Dependence of the mean nearest-neighbour distance of NbWMo2Se8 (Pmm2) on biaxial strain in the (010) plane

For NbWMo2Se8 (Pmm2), the biaxial strain in the (010) plane is sought at which the mean nearest-neighbour distance equals 2.5556 Å within 0.0010 Å. All runs use PBE+D3(BJ) in GPAW. The data cover the settings -1.5, 0, +1.5 and +3 % and no others.

The first run, at 0 %, gives 2.5372 Å.

It is known that stretching a crystal usually moves its atoms apart. With the current value too low, the next run uses +3 % and yields 2.5554 Å. The run at +3 % gives 2.5554 Å, which meets the target. In total two runs were needed.